### On finding a specified minimum direct gap among crystals that contain fluorine

The target is a minimum direct gap of 3.586 eV, with a tolerance of 0.200 eV, and the candidates are 10 crystals that contain fluorine. Their minimum direct gap is calculated individually with r2SCAN in VASP 6.6.1. The structures used here are those obtained earlier by relaxation with PBEsol.

The following table lists the candidates together with the mean atomic mass of each, already known.

```
candidate         structure  mean atomic mass (u)
NaInGeF6              F-43m                  36.0
BiOF                   R-3m                  81.3
LiHF2                I4/mcm                  11.5
SrClF                P4/nmm                  47.4
Cs2AgBiF6             Fm-3m                  69.7
Rb2NiF6               Fm-3m                  38.2
NaBF4                  Cmcm                  18.3
MgAgF3     cubic perovskite                  37.8
Na2Li3F5             I4/mmm                  16.2
CsTlSnF6               P3m1                  63.3
```

Within crystals that contain fluorine, those with a higher mean atomic mass have in earlier results mostly shown a smaller minimum direct gap. The next candidate is chosen with this in mind. Starting with LiHF2, one obtains 9.066 eV. Too high a result calls for a higher mean atomic mass. The candidate CsTlSnF6, at 63.3 u, gives 5.645 eV. Being above the target, the result points to a crystal with a higher mean atomic mass. For BiOF, with 81.3 u, the calculation gives 3.634 eV. This is the crystal that was looked for, and the search stops here.